Net spin moment per atom of Co3Ni5 (P2/m) as a function of share of Ni replaced by Cu

Search log for Co3Ni5 (P2/m): which share of Ni replaced by Cu gives a net spin moment per atom of 1.12 μB, with a tolerance of 0.02 μB? Each point is an HSE06 calculation in the unnamed plane-wave code. No relaxation was part of these runs. The structures had already been relaxed with PBEsol. Runs can be done at 0, 20, 60, 80 and 100 % only.

A first run is made at 0 % and gives 1.17 μB. With the starting run at the edge of the range and its value too high, all remaining candidates lie on one side. Result for 20 %: 1.11 μB. This meets the tolerance. Search finished. Exactly 1.12 μB would correspond to about 16.7 %, interpolated between runs.